Using PBE in GPAW, I searched for the pressure at which the density of SiGe7 (Cm) equals 4.89 g/cm³, within a tolerance of 0.01 g/cm³. Please keep in mind that the runs are restricted to 0, 1, 2 and 4 GPa.

The starting point was 0 GPa, where the result was 4.75 g/cm³. It is known that pressure raises the density. As the value was too low, the next run used 1 GPa, and the result was 4.82 g/cm³.

A linear estimate from the last two runs places the target at about 2.0 GPa. I ran the nearest available setting, 2 GPa, and obtained 4.89 g/cm³. With this result the target is met within the tolerance, after three runs.